### The elastic constant C33 of crystals that contain silicon and the search for a match

Calculations with PBE, run in the unnamed plane-wave code, are used here to find which of 16 crystals that contain silicon has an elastic constant C33 of 196 GPa, within a tolerance of 20 GPa, testing one candidate at a time. Previous calculations have established the volume per atom of every candidate. These values are collected in the following table.

| candidate | volume per atom (Å³) |
|---|---|
| TiSiC2 (P-4m2) | 11.88 |
| Li2CdSiTe4 (I-4) | 31.68 |
| HfSiC2 (P3m1) | 13.26 |
| YNbBe2Si2 (P-3m1) | 14.98 |
| ZnSiN2 (P3m1) | 10.75 |
| SiO2 (P4_2/mnm) | 8.05 |
| BaSc4Si3 (P4/mmm) | 23.84 |
| ZrHfSiGeO8 (I-4) | 10.37 |
| SiGe (R-3m) | 22.00 |
| HfSiO4 (I4_1/amd) | 11.07 |
| MoSiC2 (P3m1) | 11.73 |
| MoSiGe (I4mm) | 14.46 |
| HfSiC2 (P6_3mc) | 13.30 |
| VSi2 (P6_422) | 12.77 |
| CoPtSi4 (R-3m) | 14.51 |
| ZrNiRuSi2 (I-4m2) | 14.70 |

Previous results for crystals that contain silicon point to a pattern. Those with a larger volume per atom tend to have a lower elastic constant C33, and this pattern steers the search.

The calculation for VSi2, the first candidate, gives 438 GPa. To bring the value down toward the target, we take SiGe, with a larger volume per atom of 22.00 Å³. Its result is 163 GPa. To bring the value up toward the target, we take YNbBe2Si2, with a smaller volume per atom of 14.98 Å³. Its result is 202 GPa. This result is within the tolerance, and so this crystal is the answer to the search.